**Locating a required change in volume per atom among point defects in crystals that contain mercury**

Problem: 8 point defects in crystals that contain mercury are candidates for a change in volume per atom of −0.58 %, within 0.09 %. We calculate them one by one with PBE in VASP 6.6.1. Start from distance to the site's neighbours, known for each candidate from earlier calculations.

| candidate | crystal structure | defect | mean distance to neighbours (Å) |
|---|---|---|---|
| Cd3HgSe2S2 | Pm | Al-doped, cell of 32 atoms | 2.3552 |
| Cd3Hg4Te7 | R3m | 4.76% P | 2.5412 |
| Hg4Pt | Im-3m | 5% Mg | 2.6806 |
| ZnHg6Te6Se | R3m | 5.56% P | 2.4396 |
| HgCdSe2 | P3m1 | Sb-doped, cell of 36 atoms | 2.7803 |
| MgHgSe2 | R3m | 25% As | 2.6437 |
| Zn2Cd3Hg2Te7 | R3m | 14.3% Sb | 2.8552 |
| HgSb2O6 | P-31m | P-doped, cell of 27 atoms | 1.7511 |

Earlier results for point defects in crystals that contain mercury show that a larger distance to the site's neighbours mostly goes with a larger change in volume per atom. This guides the choice. Candidate 1 is Sb-doped HgCdSe2, which gives 0.96 %. The result is above the target, so we move to a smaller distance to the site's neighbours and take Al-doped Cd3HgSe2S2, at 2.3552 Å. Result: −0.70 %. A linear estimate places the target at about 2.3859 Å in distance to the site's neighbours. Of the remaining crystals, ZnHg6Te6Se with 5.56% P (2.4396 Å) is nearest. Result: −1.92 %. Against the rule of thumb, ZnHg6Te6Se with 5.56% P lands further from the target. Clearly distance to the site's neighbours alone does not decide, and we continue. Since the value is too low, Hg4Pt with 5% Mg follows, its distance to the site's neighbours being larger at 2.6806 Å. It yields −0.55 %. This crystal meets the tolerance and ends the search.